Determination of the share of Te replaced by S at which Cd2TeSe (R3m) attains a target band gap

The question addressed was at which share of Te replaced by S the band gap of Cd2TeSe (R3m) attains 0.925 eV, within 0.030 eV. It was answered by HSE06@PBE calculations performed with GPAW. Structural relaxation had been performed with PBEsol before the calculations reported here. The accessible settings are restricted to 0, 33.3, 66.7 and 100 %, and no runs are possible at any other value.

A first calculation was made at 100 %, yielding 1.540 eV. A value above the target was obtained in the first run, which used a setting at one end of the range. The search is therefore continued on the one remaining side, with 33.3 %. The result is 1.306 eV.

As the last step fell short in the correct direction, the next run was performed at 0 %. It gave 0.919 eV. The target of 0.925 eV is thus met within the tolerance, and the search is ended after three runs.